Calculations with PET-OMAD-S in UPET are used to find which of 16 crystals of space group P2 that contain oxygen reaches a density of 7.5 g/cm³, within 0.2 g/cm³. We go through the candidates one by one.

The table below gives the mean atomic mass of each candidate, which is known in advance.

| candidate | mean atomic mass (u) |
|---|---|
| Na6WSiO8 | 29.87 |
| HfNbSi2O8 | 37.96 |
| WGePbO6 | 62.18 |
| TaVAl2O8 | 34.49 |
| AlSiGeO6 | 24.85 |
| CdHgW2O8 | 67.39 |
| HfSn3O8 | 55.22 |
| CdCuW2O8 | 55.97 |
| YScTa2O8 | 51.98 |
| HfTi3O8 | 37.51 |
| TaAl2BiO8 | 47.66 |
| TaNbAl2O8 | 37.98 |
| SiGeO4 | 27.45 |
| TiSiGeO6 | 27.18 |
| TaAl2SbO8 | 40.39 |
| TaNbIn2O8 | 52.62 |

A trend from earlier results guides the choice. Among crystals of space group P2 that contain oxygen, those whose mean atomic mass is higher mostly have a density that is higher.

Our first calculation is for SiGeO4. The density is 3.5 g/cm³. That is too low, so next we pick a crystal with a higher mean atomic mass: HfSn3O8, at 55.22 u. It gives 7.7 g/cm³. This is within the tolerance of the target, so this crystal is the one we were looking for.